Finding the pressure that gives Mn2SeO (R-3m) a target lattice parameter c

We determine the pressure at which the lattice parameter c of Mn2SeO (R-3m) reaches 16.1017 Å within 0.0400 Å, using PBEsol calculations in Quantum ESPRESSO. Runs are available at 0, 5, 10 and 15 GPa and at no intermediate values.

A first calculation at 0 GPa returns 16.8508 Å. The value so far is too high. Since pressure usually shortens the lattice parameters, the next run uses 5 GPa and gives 16.5864 Å. Following a straight line through the latest pair of runs points to roughly 14.2 GPa. The calculation at 15 GPa returns 16.1040 Å. This lies within the tolerance of the target, so the search ends after three runs.